The aim is to find, among 12 crystals of four elements, one with a maximum zone-centre phonon frequency without LO shift of 421.27 cm⁻¹ ± 20.00 cm⁻¹. Candidates are calculated one by one with PBE in VASP. Earlier calculations provide the bulk modulus for all candidates. They are listed here.

| candidate | structure | bulk modulus (GPa) |
|---|---|---|
| SrLi3InTe4 | P-43m | 26.77 |
| Cd4Hg2Se5S | P3m1 | 45.19 |
| Al2Ga2SbAs3 | R3m | 57.53 |
| Ga2In2AsN3 | Pm | 104.81 |
| Zn4CdTeS4 | R3m | 57.93 |
| Li2CdSiS4 | I-4 | 40.14 |
| NbPbAsO6 | P312 | 98.71 |
| Ti2SnPbO6 | R-3 | 89.62 |
| YSc2AlN4 | P4/mmm | 178.77 |
| RbKIBr | P4/mmm | 11.05 |
| Ni2PtTeO6 | R3 | 144.72 |
| Al4Sb2AsP | R3m | 58.82 |

The choice is guided by earlier results for crystals of four elements. In these, the maximum zone-centre phonon frequency without LO shift is mostly higher where the bulk modulus is higher. The search begins with Cd4Hg2Se5S. The calculated maximum zone-centre phonon frequency without LO shift is 243.16 cm⁻¹. The result falls short of the target. We move to Ti2SnPbO6, with a higher bulk modulus of 89.62 GPa, and get 631.32 cm⁻¹. Drawing a straight line through the last two results gives a bulk modulus near 65.58 GPa. Next is Al4Sb2AsP, with 58.82 GPa. It gives 407.75 cm⁻¹. That is within the tolerance, so this crystal is the one sought. The search took three runs.